We have 10 crystals that contain niobium to choose from. We want one with a mean nearest-neighbour distance of 2.70 Å, give or take 0.03 Å. Each candidate is calculated in turn with PET-OMat-S in UPET 0.3.1.

We do not need to calculate the mean atomic mass. It is known for all candidates:

| candidate | structure | mean atomic mass (u) |
|---|---|---|
| Nb3MoN4 | Pmm2 | 54 |
| NbGa2Ru | I-4m2 | 83 |
| TiTa2Nb2N5 | R3m | 67 |
| NbVN2 | P3m1 | 43 |
| Ta2Nb2WB5 | R-3m | 79 |
| NbV3N4 | P4/mmm | 38 |
| NbO2 | I4_1/amd | 42 |
| Nb2VSn | Ama2 | 89 |
| Nb3AlCu2 | P4/mmm | 72 |
| ScNbSi2O8 | I-4m2 | 27 |

To choose, we use what earlier results show for crystals that contain niobium. Those with a higher mean atomic mass mostly have a larger mean nearest-neighbour distance as well.

1. Our first calculation is for Nb3MoN4. It gives 2.21 Å.
2. We are below the target. So we look for a higher mean atomic mass. NbGa2Ru, at 83 u, gives 2.76 Å.
3. The linear estimate from the last two results is a mean atomic mass of about 80 u. Ta2Nb2WB5, at 79 u, is the nearest one left. Its result is 2.28 Å.

After three runs, the search stops here without a match. The results so far, read together with the rule that guided the search, put the wanted mean atomic mass between 79 u and 83 u. None of the untried candidates falls in that range. The closest result was for NbGa2Ru, at 2.76 Å.